I look for a density of 9.02 g/cm³, within 0.30 g/cm³, among 12 crystals of space group Immm. The calculations are done with PET-MAD-S 1.6 in UPET, one crystal at a time. I already know the mean atomic mass of all candidates. Here it is:

| candidate | mean atomic mass (u) |
|---|---|
| CsO | 74.5 |
| HfTa2C3 | 96.1 |
| Pt2Mo | 162.0 |
| TiMo3 | 83.9 |
| HfTi2V2N5 | 44.6 |
| TiSn3O8 | 44.3 |
| TaV2C3 | 53.1 |
| ZrTa2C3 | 81.5 |
| Sr2CuO3 | 47.8 |
| AgRu3 | 102.8 |
| TiTa2C3 | 74.3 |
| Nb3CN2 | 53.1 |

Within crystals of space group Immm, earlier results point to a trend: the mean atomic mass and the density mostly increase together. I choose the next candidate with this in mind.

1. My first choice is TiSn3O8, with a result of 6.30 g/cm³.
2. That is too low, so I turn to a crystal with a higher mean atomic mass: TiTa2C3, at 74.3 u. It gives 11.42 g/cm³.
3. The result is too high. The next candidate should have a lower mean atomic mass, so I take TaV2C3, with 53.1 u, and obtain 9.07 g/cm³.

The result lies within the tolerance of the target, which makes this the crystal I wanted.